Which biaxial strain in the (001) plane gives Hg7Te5SeS (Cm) the volume per atom we want

This search looks for the biaxial strain in the (001) plane that gives Hg7Te5SeS (Cm) a volume per atom of 32.79 Å³, within 0.04 Å³. All runs use PET-OMAD-S in UPET 0.3.1. Runs can only be done at the following settings: -0.75, 0, +0.75 and +1.5 %.

The first run, at 0 %, gives 32.24 Å³. Running +0.75 % next gives 32.52 Å³. The choice of side comes from the fact that stretching a crystal usually gives it more volume, and the value before it was too low. A linear estimate from the last two runs gives about +1.47 %. The nearest setting we can use is +1.5 %, and it gives 32.78 Å³. This is close enough to the target of 32.79 Å³, which ends the search after three runs.